The question is which biaxial strain in the (111) plane gives CaMgGe (half-Heusler) a volume per atom of 25.51 Å³, to within 0.05 Å³, and it is answered by PBE+D3 calculations in SIESTA 5.4.2. Here the available settings are -3, -2, -1 and 0 %, and results exist for no others.

We begin at −1 % and obtain 25.18 Å³. We know that stretching a crystal usually gives it more volume. With the value so far too low, this tells us to continue with 0 %, and that run yields 25.51 Å³. That is the answer: 0 %, with a value of 25.51 Å³, meets the target of 25.51 Å³, found after two runs.